Calculations with MACE-MPA-0 in MACE are used to find the thickness of a film with (100) faces at which the surface energy of Mg3Zn2O5 (C2/m) is 2.148 J/m², within 0.007 J/m². The set of settings at which runs are possible is limited to 4.3, 8.6, 12.9 and 17.3 Å.

The search begins at 12.9 Å, where the value is 2.085 J/m². The first result lies below the target, but the direction in which to proceed cannot be inferred from one run. At 4.3 Å, the value is 2.210 J/m². The target is enclosed by the runs at 4.3 Å and 12.9 Å. A run at 8.6 Å, which lies between them, gives 2.146 J/m². The result is within the tolerance, so the search is complete after three runs.

The runs described above are listed below in the order in which they were performed.

| thickness (Å) | surface energy (J/m²) |
|---|---|
| 12.9 | 2.085 |
| 4.3 | 2.210 |
| 8.6 | 2.146 |